The pressure at which the Fermi velocity of Al2Co (P-3m1) reaches 5.60 ×10⁵ m/s, within 0.01 ×10⁵ m/s, was determined by calculations with r2SCAN in VASP. All structures used here had first been relaxed with PBEsol. No runs can be made at settings other than 0, 2, 4 and 8 GPa.

The first run, at 0 GPa, gave 5.53 ×10⁵ m/s. Since the first run already used an extreme setting and its value came out too low, the search could only continue in one direction. The next run was made at 2 GPa, which gave 5.56 ×10⁵ m/s. A straight line through the last two results gives about 4.7 GPa for the target. The nearest available setting is 4 GPa, which gave 5.60 ×10⁵ m/s. The target of 5.60 ×10⁵ m/s is met within the tolerance, so no further runs were needed.